Among 10 crystals that contain phosphorus, we look for one whose shear modulus comes to 56.18 GPa, allowing 1.00 GPa. The shear modulus is obtained with r2SCAN in GPAW, candidate by candidate. Each candidate has a mean nearest-neighbour distance known from earlier calculations. These values appear in the following table.

<table>
<tr><th>candidate</th><th>mean nearest-neighbour distance (Å)</th></tr>
<tr><td>CsZn4AsP2 (P4/mmm)</td><td>2.595</td></tr>
<tr><td>Al4AsP3 (P-43m)</td><td>2.389</td></tr>
<tr><td>AlGaInP3 (P3m1)</td><td>2.393</td></tr>
<tr><td>GaP (Pa-3)</td><td>2.330</td></tr>
<tr><td>Cd2GeSnAsP3 (P1)</td><td>2.433</td></tr>
<tr><td>Ga2In2AsP3 (Amm2)</td><td>2.444</td></tr>
<tr><td>In2CdSnP4 (I-42m)</td><td>2.535</td></tr>
<tr><td>BaCd2P2 (P-3m1)</td><td>2.789</td></tr>
<tr><td>KSnP (P6_3mc)</td><td>2.828</td></tr>
<tr><td>AlInP2 (P-4m2)</td><td>2.427</td></tr>
</table>

Previous results for crystals that contain phosphorus indicate that a larger mean nearest-neighbour distance mostly comes with a lower shear modulus. Candidates are chosen with this in mind.

1. A first calculation, for In2CdSnP4, yields a shear modulus of 33.29 GPa.
2. The result lies below the target. The next candidate therefore has a smaller mean nearest-neighbour distance, namely Al4AsP3 at 2.389 Å, and gives 49.69 GPa.
3. Drawing a straight line through the last two points, one expects the target at a mean nearest-neighbour distance of roughly 2.331 Å. The nearest remaining crystal is GaP, with 2.330 Å, which yields 62.58 GPa.

In this case the search yields no crystal that meets the requirement. According to the calculations and the rule that directed the choice of candidates, the mean nearest-neighbour distance sought lies between 2.330 Å and 2.389 Å. None of the untried crystals has a value there. The closest of the results, 62.58 GPa, was obtained for GaP in the course of three runs.